In-plane stress of Cu2B2SeS3 (C2) as a function of biaxial strain in the (001) plane

At which biaxial strain in the (001) plane does the in-plane stress of Cu2B2SeS3 (C2) reach −4.373 GPa, within 0.400 GPa? Calculations with PBEsol in the unnamed code are used to find out. For this, the options are -2, -1, +1 and +2 %, with nothing outside that list.

First up is +2 %, giving 4.012 GPa.
So far the result is too high, and more stretching needs more tensile stress. That points to −1 %, and the run there gives −2.139 GPa.
A straight line through the last two runs reaches the target at about −2.1 %. The nearest available setting is −2 %, which gives −4.350 GPa.
This is close enough to −4.373 GPa, and the search ends.